In this exercise, the pressure is varied until the effective electron mass of AlInAs2 (P-4m2) lies within 0.006 mₑ of 0.085 mₑ. The effective electron mass is calculated with PBEsol in SIESTA. Structures were not relaxed with the method used here but earlier, with r2SCAN. You may choose from 0, 2, 4 and 8 GPa, and no other settings are possible.

The first run, at 0 GPa, gives 0.061 mₑ. Since the starting setting was an extreme one and its result came out too low, the search can only move in one direction. Trying 4 GPa gives 0.089 mₑ. This result lies within the tolerance, and the search ends here.